This search covers 15 crystals with the zinc-blende structure and targets a band gap of 1.59 eV within 0.20 eV. The band gap is calculated for each candidate in turn, with LDA in GPAW 26.7.0. Before the calculations, the structures were relaxed using PBEsol. We list the known mean atomic mass for each candidate here.

```json
[
  {"candidate": "InBi", "mean atomic mass (u)": 161.90},
  {"candidate": "HgTe", "mean atomic mass (u)": 164.09},
  {"candidate": "NaS", "mean atomic mass (u)": 27.52},
  {"candidate": "InAs", "mean atomic mass (u)": 94.87},
  {"candidate": "AlSb", "mean atomic mass (u)": 74.37},
  {"candidate": "GaP", "mean atomic mass (u)": 50.35},
  {"candidate": "GaN", "mean atomic mass (u)": 41.87},
  {"candidate": "InSb", "mean atomic mass (u)": 118.29},
  {"candidate": "InP", "mean atomic mass (u)": 72.90},
  {"candidate": "BN", "mean atomic mass (u)": 12.41},
  {"candidate": "BeSe", "mean atomic mass (u)": 43.99},
  {"candidate": "BP", "mean atomic mass (u)": 20.89},
  {"candidate": "BeS", "mean atomic mass (u)": 20.54},
  {"candidate": "AlAs", "mean atomic mass (u)": 50.95},
  {"candidate": "HgS", "mean atomic mass (u)": 116.33}
]
```

For crystals with the zinc-blende structure, earlier results suggest that the band gap is mostly smaller where the mean atomic mass is higher, and the search follows this trend.

InSb comes first, and its band gap is 0.00 eV. Since the value falls short, we try InP, whose mean atomic mass is lower at 72.90 u. It gives 0.48 eV. The value is too low, and BeSe, having a lower mean atomic mass of 43.99 u, is therefore examined. It gives 3.64 eV. The result is above the target. Next is AlAs, with a higher mean atomic mass of 50.95 u, giving 1.40 eV. The search ends here, since this crystal is the one that matches 1.59 eV.